**Finding the strain along [0001] under uniaxial stress that gives Co2NiCu2 (P3m1) the density we want**

We want the strain along [0001] under uniaxial stress at which the density of Co2NiCu2 (P3m1) reaches 8.93 g/cm³, within 0.01 g/cm³, and we find it with PET-OMat-S calculations in UPET 0.3.1. The settings we can actually compute are -1.5, -0.75, 0, +0.75 and +1.5 %, and that is the full list.

The first run, at -0.75 %, gives 9.04 g/cm³.

Right now we are too high. Here the physics helps: stretching a crystal usually lowers its density. That points us to 0 %, which gives 9.00 g/cm³.

The linear estimate from the last two runs puts the target at about +1.31 %. So we go to +1.5 %, the nearest setting we have, which gives 8.93 g/cm³.

We are within the tolerance now, so we can stop. In total it takes three runs.

Below, the runs appear in the order we made them, each one as described above.

| strain (%) | density (g/cm³) |
|---|---|
| -0.75 | 9.04 |
| 0 | 9.00 |
| 1.5 | 8.93 |